## Screening films that contain cobalt for a chosen density of states at the Fermi level

Our task is to find, among 8 films that contain cobalt, a crystal with a density of states at the Fermi level of 1.026 states/eV per atom, within 0.040 states/eV per atom. Each candidate is calculated in turn with PBEsol, using VASP 6.6.1.

The following table summarises the mean nearest-neighbour distance for all candidates, as obtained in earlier calculations.

```
candidate      crystal structure                     film  mean nearest-neighbour distance (Å)
CoNiB2(100)               Pmn2_1                    8.9 Å                               1.9225
Co2NiSi6(100)             I4/mmm                    3.8 Å                               2.2771
Co3Se4(001)                 C2/m                   10.6 Å                               2.2715
Co3Pd2(111)                    –  10 Å, Pd at the surface                               2.4367
Fe2Co3(111)                    –  10 Å, Fe at the surface                               2.4444
Co3Pt2(111)                    –  10 Å, Pt at the surface                               2.4354
Co2Ru(0001)            CdI2 type                   18.3 Å                               2.4706
CoPdSi2(001)                P2_1                    4.6 Å                               2.3258
```

Among films that contain cobalt, a larger mean nearest-neighbour distance has mostly gone together with a higher density of states at the Fermi level in earlier results. We use this trend to decide which candidate to try next. For the first candidate, Fe2Co3(111), the density of states at the Fermi level comes to 1.527 states/eV per atom. This is too high, so a crystal with a smaller mean nearest-neighbour distance is chosen next: Co3Se4(001), with a mean nearest-neighbour distance of 2.2715 Å. It gives 0.880 states/eV per atom. A straight line through the last two results puts the target at a mean nearest-neighbour distance of about 2.3105 Å. Of the crystals left, CoPdSi2(001) comes nearest, with 2.3258 Å, and it gives 0.368 states/eV per atom. The result for CoPdSi2(001) moved away from the target, against the rule of thumb, so the mean nearest-neighbour distance is evidently not all that counts. We nevertheless continue the search. As the last result is too low, we pick Co3Pd2(111), whose mean nearest-neighbour distance of 2.4367 Å is larger, and find 1.030 states/eV per atom. With this result inside the tolerance, we have found the crystal we were looking for.